### Search for the strain along [100] under uniaxial stress that gives NiWMo2 (Cmm2) a target density

At which strain along [100] under uniaxial stress does NiWMo2 (Cmm2) have a density of 12.701 g/cm³? A deviation of up to 0.004 g/cm³ is accepted. The search uses PBEsol calculations run in GPAW. The set of accessible settings is limited to -1.6, -0.8, 0, +0.8 and +1.6 %.

A first run at 0 % gives 12.682 g/cm³. The current value is too low. It is known that stretching a crystal usually lowers its density. The next setting is chosen on that basis. The run uses -0.8 %. It gives 12.702 g/cm³. This matches the target of 12.701 g/cm³ closely enough. The search ends.